Zn3Ni3Sn2 (Pmm2): reaching a target density by varying the strain along [001] under uniaxial stress

This search concerns Zn3Ni3Sn2 (Pmm2). We want its density to come to 8.312 g/cm³, within 0.004 g/cm³, by choosing the strain along [001] under uniaxial stress. Each setting is calculated with PBE in VASP. Settings in between cannot be run. The allowed settings are -2, -1, 0, +1 and +2 %.

The first run is at 0 %. It gives 8.359 g/cm³.

So far the result is too high. Since stretching a crystal usually lowers its density, we move to +2 %. The result is 8.314 g/cm³.

This result matches 8.312 g/cm³ within the tolerance. So the search is complete.